**The share of S replaced by Te at which MgCdS2 (Cm) reaches a chosen lattice parameter c**

The lattice parameter c of MgCdS2 (Cm) depends on the share of S replaced by Te, and the task is to find the setting at which it equals 7.057 Å within 0.050 Å. All calculations use r2SCAN in the unnamed plane-wave code. Runs can be carried out only at 0, 25, 50, 75 and 100 %, so the answer has to be found among these settings.

The search begins at 75 %, where the result is 7.726 Å. The value lies above the target. Since one run alone does not indicate the direction to take, a second calculation is done at 25 %, which gives 7.240 Å. Drawing a straight line through the last two runs places the target near 6 %. The closest setting that can be used is 0 %, and there the result is 7.051 Å. This is close enough to the target to end the search, which took three runs in total.